The search seeks, among 11 crystals that contain niobium, one with a Fermi velocity of 6.4 ×10⁵ m/s to within 0.1 ×10⁵ m/s, calculating each candidate in turn with PBE+SOC in GPAW. All structures are those obtained by prior relaxation with PBEsol. The table lists the known mean atomic mass of every candidate.

\begin{tabular}{lr}
\hline
candidate & mean atomic mass (u) \\
\hline
NbAlRu2 (P4/mmm) & 81 \\
TiNbRu2 (P4/mmm) & 86 \\
TaNbC2 (P-6m2) & 74 \\
NbCu (R-3m) & 78 \\
NbGe2Sb (R3m) & 90 \\
TiNbSi2 (Cmmm) & 49 \\
NbSnC2 (P-4m2) & 59 \\
TiNbC2 (P4/mmm) & 41 \\
TaNbRu2 (P4/mmm) & 119 \\
NbN (rock salt) & 53 \\
NbMoAs2 (P-6m2) & 85 \\
\hline
\end{tabular}

The choice is guided by earlier results for crystals that contain niobium, in which the Fermi velocity is mostly lower where the mean atomic mass is higher.

The first calculation, of TaNbC2, yields 6.0 ×10⁵ m/s. Too low, so the search turns to a lower mean atomic mass, choosing NbSnC2 (59 u), which gives 4.2 ×10⁵ m/s. Contrary to the rule of thumb, NbSnC2 departs further from the target, showing that mean atomic mass does not decide alone. To raise the result, TiNbSi2, with a lower mean atomic mass of 49 u, is calculated next: 4.3 ×10⁵ m/s. Since the value is too low, TiNbC2 follows, with its lower mean atomic mass of 41 u. The result is 6.4 ×10⁵ m/s. This crystal meets the criterion, and the search concludes after four runs.